Aim: find the strain along [001] under uniaxial stress at which Nb3Au2 (I4/mmm) has a uniaxial stress of 4.643 GPa, within 0.600 GPa. The runs use OFR2 in VASP. Worth bearing in mind that runs are limited to -3, -1.5, +1.5 and +3 %.

We begin at +1.5 %, which gives 2.745 GPa. Because more stretching needs more tensile stress, and the current value is too low, +3 % is the setting to try next. It gives 4.994 GPa. Inside the tolerance, so no further runs are needed. Two runs in all. For the record, interpolation gives about +2.77 % as the setting for exactly 4.643 GPa.